### Selection from crystals that contain phosphorus by density

The density is calculated with r2SCAN in the unnamed plane-wave code for one candidate at a time, until one of 11 crystals that contain phosphorus gives 4.606 g/cm³ within 0.100 g/cm³. Each candidate is listed below together with its known mean atomic mass.

```
candidate          mean atomic mass (u)
Al4GaP7N12 (P3m1)                  23.4
In5As2P3 (Cm)                      81.7
GaIn3P4 (R3m)                      67.3
Ga2InAsP2 (Imm2)                   65.2
KCd4P3 (R-3m)                      72.7
CaZnNiP2 (I-4m2)                   45.2
Mg3P2 (Pn-3m)                      27.0
SrCaZn4P4 (C2/m)                   51.3
NbP (rock salt)                    61.9
La5As4P (Immm)                    102.5
Na4TiP2O9 (Cmme)                   21.6
```

The choice is guided by a trend seen in earlier results for crystals that contain phosphorus: the mean atomic mass and the density mostly rise together.

First, La5As4P is calculated. Its density is 5.783 g/cm³. This is too high, so a crystal with a lower mean atomic mass is taken next: In5As2P3, with 81.7 u. It gives 5.059 g/cm³. A straight line through the last two points meets the target at a mean atomic mass of about 68.7 u. The nearest remaining crystal is GaIn3P4 (67.3 u), which gives 4.581 g/cm³. The crystal sought is thus identified after three runs.